The task is to find, among 11 films that contain chlorine, one whose electron affinity is 3.643 eV within 0.100 eV. The electron affinity comes from HSE06@PBE calculations in GPAW 26.7.0, run for one candidate at a time. All geometries come from an earlier relaxation with PBEsol. Here is the band gap of each candidate, taken from earlier calculations:

| candidate | crystal structure | film | band gap (eV) |
|---|---|---|---|
| BaHCl(100) | P4/nmm | 10.9 Å | 4.4 |
| Cs2SnCl6(111) | Fm-3m | 11.9 Å | 4.2 |
| Si4Cl(111) | – | 13 Å, H-capped, Cl at the surface | 1.5 |
| LiAgCl2(110) | P4/mmm | 8.0 Å | 2.9 |
| AgBi2S3Cl(010) | P2_1/m | 9.9 Å | 2.1 |
| Al2Ga2AsP2Cl3(100) | – | 10 Å, As at the surface | 2.0 |
| Cs2TeCl6(111) | Fm-3m | 12.1 Å | 3.5 |
| NaCl(001) | – | 14 Å, Na at the surface | 6.4 |
| CsBiClF5(11-20) | – | 8 Å, Cl at the surface | 3.8 |
| NaClO3(001) | P2_1/m | 12.4 Å | 6.8 |
| Ag2BrCl(11-20) | R-3m | 5.9 Å | 2.1 |

Among films that contain chlorine, a larger band gap has mostly gone with a smaller electron affinity in earlier results, so the next candidate is chosen accordingly.

Starting with CsBiClF5(11-20), the calculated electron affinity is 5.730 eV.

To bring the value down, the next candidate has a larger band gap: NaCl(001) (6.4 eV). The result is 1.353 eV.

From the last two results, the linear estimate is a band gap of about 5.0 eV. Among those left, BaHCl(100) is nearest with 4.4 eV. It gives 0.948 eV.

The result for BaHCl(100) moved away from the target, against the rule of thumb, so the band gap is not all that matters here. The search goes on. Since the value falls short, a candidate with a smaller band gap comes next. That is Cs2SnCl6(111) (4.2 eV), which gives 3.689 eV.

That matches the target within the tolerance, so the search stops with this crystal.